Finding the thickness of a film with (110) faces that gives FeCo (CsCl type) the wanted density of states near the Fermi level

The density of states near the Fermi level of FeCo (CsCl type) should come to 0.684 states/eV per atom, within 0.008 states/eV per atom. I searched for the thickness of a film with (110) faces that does this, using PBEsol in GPAW. We can only run it at 4, 5.9, 7.9 and 9.9 Å.

First I tried 4 Å. The result was 0.804 states/eV per atom.
The first run used a setting at one end of the range, and its value was too high. So only settings on one side are left. Next I tried 5.9 Å. It gives 0.730 states/eV per atom.
The value moved the right way but didn't get there. So I pushed on to 9.9 Å, which gave 0.650 states/eV per atom.
5.9 Å and 9.9 Å give results on either side of the target. So I went to 7.9 Å in between, which gave 0.688 states/eV per atom.
This lies within the tolerance of the target. The search took four runs.